# Matching a target elastic constant C33 among crystals of space group I-4 that contain sulfur

Question: which of 11 crystals of space group I-4 that contain sulfur reaches an elastic constant C33 of 70 GPa, within 1 GPa? Candidates are taken one by one and calculated with PET-MAD-S 1.6 in UPET.

The mean nearest-neighbour distance of each candidate is known from earlier calculations:

| candidate | mean nearest-neighbour distance (Å) |
|---|---|
| Al2HgS4 | 2.3051 |
| MgHg4S5 | 2.5111 |
| CdGePbS4 | 2.3634 |
| BeAg2GeS4 | 2.2417 |
| CuAgHgGeS4 | 2.3342 |
| ZnCu2SiS4 | 2.2105 |
| GaAg2BS4 | 2.1407 |
| MgAg2GeS4 | 2.3409 |
| MgCd4S5 | 2.4958 |
| Al2CuAgS4 | 2.3047 |
| ZnAg2SiS4 | 2.2705 |

To choose among the candidates, we use what earlier results show for crystals of space group I-4 that contain sulfur: a larger mean nearest-neighbour distance mostly comes with a lower elastic constant C33. First calculated: GaAg2BS4, giving 88 GPa. Above the target. Next is BeAg2GeS4, with a mean nearest-neighbour distance of 2.2417 Å, which is larger. The calculation gives 75 GPa. The linear estimate from the last two results is a mean nearest-neighbour distance of about 2.2805 Å. The closest remaining candidate is ZnAg2SiS4 (2.2705 Å). It gives 70 GPa. This crystal is the one that was looked for, so the search stops here.